At which pressure does the density of Ag2S (antifluorite) reach 7.12 g/cm³, within 0.04 g/cm³? To answer this, calculations with PBEsol in the unnamed code are run at several settings. Runs can be made at -2, -1, 0, 1.8, 4.2, 9, 18, 30, 45 and 60 GPa, but not at values in between or beyond these.

Starting at 4.2 GPa, we obtain 7.62 g/cm³. The result up to this point is too high. It is known that pressure raises the density, so the setting has to be shifted accordingly, and with 0 GPa the calculation gives 7.29 g/cm³. Drawing a straight line through the two latest results, we expect the target near -2.2 GPa. We therefore run at -2 GPa, the closest setting available, and obtain 7.10 g/cm³. This meets the target of 7.12 g/cm³ within the tolerance, and so the search is finished.